We want the share of N replaced by As at which the lattice parameter c of GaN (wurtzite) comes to 6.56 Å, give or take 0.07 Å, and we are finding it with PBEsol in VASP 6.6.1. The available settings are 0, 12.5, 50, 87.5 and 100 %, and nothing in between can be run.

We started at 0 % and got 5.18 Å. A value that is too low from the very end of the range narrows things down to one side. Our next run therefore used 50 %, and it returned 5.86 Å.

That step went the right way but not far enough, so we moved on to 100 %. It gives 6.58 Å. That is within the tolerance, so the search ends here after three runs. An interpolation between the runs puts the setting for exactly 6.56 Å at about 98.6 %.